Finding the pressure that gives La2NiSiS6 (P4/mmm) a wanted volume per atom

The aim is to find the pressure at which La2NiSiS6 (P4/mmm) has a volume per atom of 16.54 Å³, to within 0.10 Å³. Runs are made with PBEsol in the unnamed plane-wave code. Possible runs are restricted to the settings 0, 5, 10 and 15 GPa.

A first calculation at 0 GPa gives 18.54 Å³.

Current value: too high. Because pressure lowers the volume per atom, the search moves toward 10 GPa. Result: 17.06 Å³.

Drawing a straight line through the last two points puts the target near 13.5 GPa. We run at 15 GPa, the closest setting, and get 16.50 Å³.

The result falls within the tolerance. No further runs are needed.